This memo sets out a search among 13 crystals that contain silver for a band gap of 2.795 eV within 0.080 eV, calculating one candidate at a time with HSE06 in the unnamed plane-wave code. Each candidate's mean atomic mass is known in advance, as shown here.

| candidate | mean atomic mass (u) |
|---|---|
| Cu2AgSn3 (R-3c) | 98.52 |
| Ag2SiTe3 (Cmc2_1) | 104.44 |
| AgPd2Sn (Heusler) | 109.86 |
| MgInAgSe3 (Cm) | 80.65 |
| La2CuAg (P4/mmm) | 112.31 |
| Al3AgAs2Se2 (P-4m2) | 62.08 |
| AlAgO2 (R-3m) | 41.71 |
| In2CuAgSe4 (I-4) | 89.62 |
| Ga2CuAgSe4 (I-4) | 78.34 |
| Ga2CuAgTe3Se (P1) | 96.58 |
| Cu3Ag (I4/mmm) | 74.63 |
| Sr2AgPt (R3m) | 119.55 |
| Ag3Au (I4/mmm) | 130.15 |

For crystals that contain silver, previous results indicate that the band gap is mostly smaller where the mean atomic mass is higher. The choice of the next candidate follows this trend. The first candidate is Sr2AgPt, with a band gap of 0.000 eV. The value falls short of the target. We therefore moved to Al3AgAs2Se2, whose mean atomic mass is lower at 62.08 u, and obtained 2.059 eV. This is below the target, so a crystal with a lower mean atomic mass was chosen next: AlAgO2, whose mean atomic mass is 41.71 u. It gives 2.838 eV. That matches the target of 2.795 eV, so this is the crystal being looked for.